Out of 11 crystals of space group I-42m, the search looks for one with a bulk modulus of 58.1 GPa ± 4.0 GPa. Each candidate is calculated in turn with r2SCAN in VASP.

The mean nearest-neighbour distance of each candidate is known from earlier calculations and is listed below.

| candidate | mean nearest-neighbour distance (Å) |
|---|---|
| NbCu3S4 | 2.2922 |
| NbCu3Se4 | 2.4130 |
| HfBeAg2S4 | 2.2765 |
| In4GeSb2Te | 2.7180 |
| Cu2HgCl4 | 2.3460 |
| BeAg2PbS4 | 2.2834 |
| Al4SeCN2 | 1.9958 |
| NbCu3Te4 | 2.5878 |
| ZrHf3O8 | 2.0522 |
| AlAgHg2Te4 | 2.7106 |
| In4AsP3 | 2.5675 |

The choice of candidate is guided by earlier results for crystals of space group I-42m: where the mean nearest-neighbour distance is larger, the bulk modulus is mostly lower. The first candidate is ZrHf3O8, with a bulk modulus of 201.7 GPa. As the result exceeds the target, the next candidate should have a larger mean nearest-neighbour distance. In4GeSb2Te, with 2.7180 Å, yields 43.2 GPa. A linear estimate from the last two results places the target near a mean nearest-neighbour distance of 2.6554 Å. The closest remaining candidate is AlAgHg2Te4, at 2.7106 Å, which yields 43.3 GPa. Too low, so the search moves to a smaller mean nearest-neighbour distance. In4AsP3, with 2.5675 Å, gives 65.5 GPa. The straight line through the two most recent results reaches the target at a mean nearest-neighbour distance of about 2.6152 Å. NbCu3Te4, whose mean nearest-neighbour distance of 2.5878 Å is nearest, yields 57.5 GPa. This value lies within the tolerance, which identifies the crystal sought. The search stops after five runs.